The task is to find, among 13 crystals that contain magnesium, one whose effective electron mass is 0.40 mₑ within 0.01 mₑ. Calculations use PBEsol in Quantum ESPRESSO 7.5, one crystal at a time.

Candidates and their band gap, known from earlier calculations:

| candidate | structure | band gap (eV) |
|---|---|---|
| Rb4SrMgZn2F12 | I4/mmm | 4.689 |
| Mg2Zn2SiSnO8 | Imm2 | 1.893 |
| MgF2 | Pa-3 | 6.804 |
| MgZnO2 | C2/m | 2.188 |
| MgAl4GeN6 | Cm | 3.153 |
| Mg2SiGeO6 | R3 | 4.664 |
| Mg6Cd2Se3S5 | P3m1 | 1.315 |
| Mg4TeSeS2 | Cm | 1.875 |
| MgAl4SnN6 | Cm | 2.347 |
| MgSiO3 | R-3c | 3.723 |
| MgZnF4 | Cmmm | 4.839 |
| Mg3Se2S | P3m1 | 2.555 |
| Sr2MgSO6 | Fm-3m | 2.291 |

Earlier results show a pattern for crystals that contain magnesium. Those with a larger band gap mostly also have a larger effective electron mass, which guides the next pick.

Calculated first, MgZnF4 has an effective electron mass of 0.50 mₑ. Too high. Next comes MgSiO3, with a smaller band gap of 3.723 eV, giving 0.36 mₑ. A linear estimate gives a band gap of about 4.042 eV. The closest remaining candidate is Mg2SiGeO6, at 4.664 eV, with 0.40 mₑ. With this result the search is complete: this crystal meets 0.40 mₑ.